The goal is a change in volume per atom of -8.2 % for BiFeO3 (R3c), with a tolerance of 0.4 %, and the setting we vary is the pressure. Each run is a PBE calculation in VASP 6.6.1. We can only run the calculation at a fixed set of settings, namely 5, 10, 15 and 20 GPa.

So first we try 20 GPa. That gives -13.4 %. So the opening run was at the edge of the range, and it gave too low a value. There is no room to go further out, which means every remaining candidate is on one side. We take 15 GPa next and get -11.0 %. A linear estimate from the last two points puts the target near 9.2 GPa. So we go to 10 GPa, the closest available setting, and get -8.1 %. This result is within the tolerance, which ends the search.